Here 10 crystals of space group P4/mmm that contain indium are screened for a volume per atom of 23.90 Å³, within 0.50 Å³. The volume per atom of each candidate is computed separately with PBE in VASP. The table below gives the known mean atomic mass for every candidate.

<table>
<tr><th>candidate</th><th>mean atomic mass (u)</th></tr>
<tr><td>LuIn3Fe</td><td>115.05</td></tr>
<tr><td>InNi2Sb</td><td>88.49</td></tr>
<tr><td>MgIn</td><td>69.56</td></tr>
<tr><td>In2TeS</td><td>97.32</td></tr>
<tr><td>Hf2InCuO6</td><td>63.13</td></tr>
<tr><td>InSb</td><td>118.29</td></tr>
<tr><td>CeIn5Rh</td><td>116.73</td></tr>
<tr><td>CsHf2InO6</td><td>70.07</td></tr>
<tr><td>Mn6GaInC2</td><td>53.82</td></tr>
<tr><td>ScInN2</td><td>46.95</td></tr>
</table>

Among crystals of space group P4/mmm that contain indium, a higher mean atomic mass mostly goes with a larger volume per atom, as earlier results show. The search uses this to choose the next candidate.

1. Beginning with Mn6GaInC2, the calculated volume per atom is 11.67 Å³.
2. A result that is too low calls for a higher mean atomic mass. The candidate LuIn3Fe has 115.05 u. It yields 21.21 Å³.
3. Since the result is too low, InSb is chosen next for its higher mean atomic mass of 118.29 u. It yields 28.14 Å³.
4. Since the result lies above the target, a crystal with a lower mean atomic mass is taken next: CeIn5Rh, at 116.73 u, which gives 24.03 Å³.

This crystal is therefore the one that was sought.